The task in this entry is to find the pressure at which the lattice parameter b of Cl (Cmce) comes to 4.1292 Å, with a tolerance of 0.0300 Å. I use HSE06+D3 in VASP. Calculations can be done at 0, 1.5, 3 and 6 GPa and at no other settings.

Beginning with 0 GPa, I get 4.4671 Å. I next try 1.5 GPa, because the current value is too high and pressure usually shortens the lattice parameters. The run gives 4.1418 Å. The result falls inside the tolerance, and I stop the search at this point.